Which of the crystals that contain germanium comes closest to the wanted longitudinal speed of sound

Which of 10 crystals that contain germanium has a longitudinal speed of sound of 4.43 km/s, within 0.10 km/s? The longitudinal speed of sound is calculated with SevenNet-l3i5 in SevenNet, one candidate at a time.

Earlier calculations provide the following volume per atom for the candidates.

| candidate | volume per atom (Å³) |
|---|---|
| ZnCu2GeSe4 (I-4) | 22.5 |
| GeSnPb2 (P3m1) | 35.0 |
| HgGeH6 (Fm-3m) | 11.6 |
| W3Si5Ge (Cm) | 14.0 |
| ZnCu2GeTe3Se (P1) | 26.5 |
| SiGe5 (P2/m) | 23.1 |
| TiGe2S2O4 (P1) | 18.7 |
| SrAl2Ge2O8 (P-3) | 15.1 |
| ZrHfGe2O8 (Cm) | 13.1 |
| SiGeSn2O8 (Pmmm) | 10.7 |

In earlier results for crystals that contain germanium, the volume per atom and the longitudinal speed of sound mostly move in opposite directions: a larger volume per atom comes with a lower longitudinal speed of sound. The search uses this.

GeSnPb2 is calculated first and gives a longitudinal speed of sound of 2.63 km/s. A value below the target calls for a smaller volume per atom. The choice is ZnCu2GeTe3Se, whose volume per atom is 26.5 Å³, and its result is 3.67 km/s. Joining the last two results by a straight line gives a volume per atom of about 20.3 Å³ for the target. TiGe2S2O4, whose volume per atom is 18.7 Å³, is the nearest remaining choice and gives 3.86 km/s. Since the value is too low, the search moves to a smaller volume per atom. SrAl2Ge2O8, with 15.1 Å³, gives 6.01 km/s. No crystal was found. The volume per atom sought lies between 15.1 Å³ and 18.7 Å³, according to the results obtained and the rule that directed the search. There is no untried candidate within these bounds. Of the crystals computed in four runs, TiGe2S2O4 came closest, with 3.86 km/s.